The question is which of 11 crystals that contain selenium has a band gap of 2.15 eV, within 0.06 eV. The band gap is calculated with PBE0@PBE in GPAW 26.7.0, one candidate at a time. All structures were first relaxed with r2SCAN+D3(BJ) and then used for these calculations. The search can draw on the mean atomic mass, which is known for every candidate:

| candidate | structure | mean atomic mass (u) |
|---|---|---|
| Zr2Hf3SeS9 | Cm | 72.4 |
| Ga2TeSe | Cm | 86.5 |
| BiSb3Te3Se3 | Cm | 119.4 |
| Al5Ga2InTe3Se5 | Pm | 72.9 |
| As2Se3 | P2_1/c | 77.4 |
| WMoSeS3 | Cm | 75.8 |
| Bi2Sb4Te8Se | Cm | 133.7 |
| Sn4SeS7 | P3m1 | 64.9 |
| WMo3Se2S6 | Cm | 68.5 |
| HfSe2 | CdI2 type | 112.1 |
| Ga4In2SeS5 | Cm | 62.3 |

Within crystals that contain selenium, those with a higher mean atomic mass have mostly shown a smaller band gap in earlier results, and the selection follows this rule.

Calculation starts with Al5Ga2InTe3Se5, whose band gap comes out at 2.24 eV.

The value is too high, which points to a higher mean atomic mass. The next candidate, WMoSeS3 at 75.8 u, gives 2.12 eV.

This crystal meets the target of 2.15 eV, so the search ends after two runs.